Biaxial strain in the (001) plane required for a target strain normal to the plane in AgIrRu2 (Pmm2)

The biaxial strain in the (001) plane at which the strain normal to the plane of AgIrRu2 (Pmm2) reaches 0.43 %, within 0.10 %, is sought by calculations with PET-OMAD-S in UPET. Calculations can be carried out at -1, -0.5, +0.5 and +1 % and at no other settings.

The search is started at -1 %, where 1.00 % is obtained.

Because a crystal that is stretched in a plane usually gets thinner across it, and the value so far is too high, the search was moved to -0.5 %. A value of 0.50 % was found. The result is close enough to 0.43 %, so the search is ended. In total, two runs were made.